Target: a density of 5.21 g/cm³ for GaAs (zinc blende), to within 0.01 g/cm³. Variable: biaxial strain in the (110) plane. Calculations: MACE-MPA-0, MACE 0.3.16. Calculations are available only at -2, -1, 0, +1 and +2 %.

The search begins at 0 % with a result of 5.08 g/cm³. It is known that stretching a crystal usually lowers its density. As the value so far is too low, the search continued with -1 %. The result was 5.15 g/cm³. By a linear estimate from the two latest runs, the target lies at about -1.9 %. The run is made at -2 %, the nearest possible setting, and gives 5.22 g/cm³. The deviation from the target 5.21 g/cm³ is within the tolerance, so the search stops here.

Below, each run described above appears in the order it was made.

```
strain (%)  density (g/cm³)
0                      5.08
-1                     5.15
-2                     5.22
```